Strain along [001] under uniaxial stress required for a target volume per atom of HfNb2VO8 (Cmmm)

The strain along [001] under uniaxial stress is sought at which HfNb2VO8 (Cmmm) has a volume per atom of 11.439 Å³ within 0.006 Å³. Each run is a PBEsol calculation in Quantum ESPRESSO. The accessible settings are limited to -0.8, 0, +0.8 and +1.6 %.

At 0 %, the first result is 11.392 Å³.

With the value too low and given that stretching a crystal usually gives it more volume, the next run uses +1.6 %. It gives 11.454 Å³.

The target lies between the results at 0 % and +1.6 %, so the next run is at +0.8 %, between them. It gives 11.422 Å³.

The search ends without a match. Settings +0.8 % and +1.6 % are neighbours whose results bracket 11.439 Å³, yet both fall outside the tolerance. Closest is +1.6 %, at 11.454 Å³, and a straight line between the two results meets the target near +1.22 %.